### Identifying a crystal with a prescribed ionisation energy among films that contain antimony

We searched among 13 films that contain antimony for one with an ionisation energy of 4.94 eV, within 0.08 eV, calculating the ionisation energy with PBE+D3(BJ) in CP2K 2026.2 for one candidate at a time. All calculations were performed on structures that had previously been relaxed with PBE. The following table gives, for each candidate, the band gap known from earlier calculations.

| candidate | crystal structure | film | band gap (eV) |
|---|---|---|---|
| NaSbO3(10-11) | R-3 | 9.0 Å | 1.8 |
| Al3In2Sb4As(11-20) | R3m | 4.4 Å | 1.4 |
| Ga2SbAs(11-20) | R3m | 8.5 Å | 0.8 |
| Ga5Sb3As2(110) | – | 11 Å, As at the surface | 0.4 |
| GaIn2SbAs2(11-20) | P3m1 | 4.4 Å | 1.3 |
| Ga3SbAs2(11-20) | P3m1 | 8.4 Å | 0.9 |
| AlInSbN(11-20) | R3m | 3.9 Å | 1.5 |
| BaCdSbF(100) | P4/nmm | 7.0 Å | 0.5 |
| KSbS2(001) | C2/c | 14.8 Å | 1.4 |
| Al2In3Sb3As2(100) | Imm2 | 4.4 Å | 1.0 |
| GaIn4Sb5(11-20) | R3m | 4.6 Å | 1.0 |
| KSbO3(11-20) | R-3 | 11.0 Å | 2.2 |
| AuSbTe2(11-20) | R3m | 4.1 Å | 0.1 |

Among films that contain antimony, earlier results indicate that a larger band gap is mostly accompanied by a higher ionisation energy. This relation was used to select the next candidate. For the first candidate, AuSbTe2(11-20), we obtain an ionisation energy of 4.01 eV. As the value lies below the target, the search continued with Ga2SbAs(11-20), which has a larger band gap of 0.8 eV and gives 4.71 eV. This is below the target, so we turned to a crystal with a larger band gap, namely Al2In3Sb3As2(100) (1.0 eV), which gives 4.94 eV. This crystal is therefore the one sought, and the search ended after three runs.